# Finding the pressure that gives Ga2O3 (R-3c) a chosen minimum direct gap

The minimum direct gap of Ga2O3 (R-3c) is to be brought to 3.00 eV, within 0.01 eV, by choosing the pressure. PBEsol calculations in VASP are used. The possible settings are 0, 1.5, 3 and 6 GPa. Values between them were not calculated.

The search starts at 0 GPa. This gives 2.93 eV. A result that is too low at an extreme setting leaves settings on one side only. The search therefore continued with 3 GPa. This run gave 3.08 eV. A linear estimate from the last two runs puts the target near 1.4 GPa. The closest setting is 1.5 GPa, which gives 3.00 eV. The value is within the tolerance of the target, so the search stopped.